## Determination of the pressure that yields a prescribed density of states near the Fermi level in Te2SO9 (Cmmm)

For Te2SO9 (Cmmm), the pressure giving a density of states near the Fermi level of 0.21 states/eV per atom within 0.01 states/eV per atom is searched for, using PBE as implemented in VASP. The settings considered here are restricted to 0, 4, 8 and 16 GPa.

An initial run is made at 0 GPa and results in 0.26 states/eV per atom. Since the result at the outermost setting already exceeded the target, only settings on one side were left. The calculation was then repeated with 4 GPa, which gave 0.23 states/eV per atom. A linear estimate from the last two runs places the target near 6.7 GPa. The closest setting available is 8 GPa, and it yields 0.21 states/eV per atom. With 0.21 states/eV per atom at 8 GPa, the target is met within the tolerance.